We look for the strain along [11-20] under uniaxial stress at which CoNiMo2Si2 (R-3m) has a uniaxial stress of 0.3 GPa, within 0.1 GPa, and run PET-OMat-S calculations in UPET to find it. We can run the calculations only at -1.5, -0.75, +0.75 and +1.5 %.

Our first run uses +1.5 % and returns 0.6 GPa. The current value is too high. Physics tells us that more stretching needs more tensile stress. On that basis we pick -0.75 % next and get -0.3 GPa. The linear estimate from the last two runs points to about +0.75 %, so we run the nearest setting, +0.75 %, and get 0.3 GPa. This lies within the tolerance, so the search stops here after three runs.